## Volume per atom of Co3Sn2S2 (R-3m) as a function of biaxial strain in the (11-20) plane

We look for the biaxial strain in the (11-20) plane at which Co3Sn2S2 (R-3m) has a volume per atom of 15.755 Å³. A deviation of up to 0.030 Å³ is accepted. Each run is a PET-OMat-S calculation with UPET. The list of possible settings is fixed: -3, -2, -1 and 0 %. Runs at other settings are not possible.

Starting point: -2 %. This gives 15.381 Å³. The search stands at a value that is too low. It is known that stretching a crystal usually gives it more volume. Following that, the next setting is 0 %. It gives 15.759 Å³.

The result falls within the tolerance. The search is done, with two runs in total. An interpolation between runs places the exact value of 15.755 Å³ at about -0.02 %.